Looking through crystals that contain magnesium for the right maximum zone-centre phonon frequency without LO shift

I went looking among 12 crystals that contain magnesium for one with a maximum zone-centre phonon frequency without LO shift of 484 cm⁻¹ (tolerance 30 cm⁻¹), running VASP with SCAN on one candidate after another. From earlier calculations, the mean nearest-neighbour distance of each candidate is already known:

| candidate | structure | mean nearest-neighbour distance (Å) |
|---|---|---|
| KMgCl3 | cubic perovskite | 2.674 |
| MgBe2As2 | P-3m1 | 2.383 |
| MgS | zinc blende | 2.443 |
| MgO | zinc blende | 1.969 |
| MgTe | zinc blende | 2.794 |
| KMgH3 | cubic perovskite | 2.152 |
| Mg2Ge | antifluorite | 2.752 |
| MgO | P6_3/mmc | 2.003 |
| KMgF3 | cubic perovskite | 2.142 |
| MgTiO3 | cubic perovskite | 2.063 |
| Mg2Pb | antifluorite | 2.967 |
| MgZrAl2O6 | P4/mmm | 1.948 |

The choice was guided by earlier results on crystals that contain magnesium: those with a larger mean nearest-neighbour distance mostly have a lower maximum zone-centre phonon frequency without LO shift.

I started with Mg2Ge, whose maximum zone-centre phonon frequency without LO shift came out at 261 cm⁻¹. That was too low. I tried MgS next, with a mean nearest-neighbour distance of 2.443 Å, which is smaller, and found 343 cm⁻¹. As the last result was too low, the search moved to a smaller mean nearest-neighbour distance and took KMgH3 (2.152 Å), giving 1173 cm⁻¹. The last two points, on a straight line, suggest a mean nearest-neighbour distance of about 2.394 Å. Among those left, MgBe2As2 is nearest with 2.383 Å. It came out at 478 cm⁻¹. So this one fits, and I did not need to look further.